This section follows a search for the biaxial strain in the (0001) plane that brings the strain normal to the plane of Si2Ge5C (P3m1) to 0.187 %, with a tolerance of 0.030 %, based on LDA runs in CP2K 2026.2. Runs are available at -1, -0.5, +0.5 and +1 % and at no other settings, which means the setting in question can only be one of these.

At +1 %, the first value obtained is -0.324 %.

It is known that a crystal that is stretched in a plane usually gets thinner across it. With the current value too low, this pointed the search toward -0.5 %, and the run there gave 0.175 %. The result is within the tolerance of the target, which concludes the search.